# Finding the share of Mo replaced by W that gives Mo (bcc) a chosen bulk modulus

Which share of Mo replaced by W yields a bulk modulus of 279.1 GPa (within 2.0 GPa) for Mo (bcc)? We answer with PET-OMAD-S calculations in UPET 0.3.1. Runs are possible at 0, 25, 50, 75 and 100 %, and at no other setting.

At 0 %, the first calculation yields 258.5 GPa. The run at the extreme setting returns a value below the target. This leaves settings on one side only, and the next candidate there is 50 %. It yields 279.0 GPa. With this run the target 279.1 GPa is met within the tolerance. The search is complete after two runs.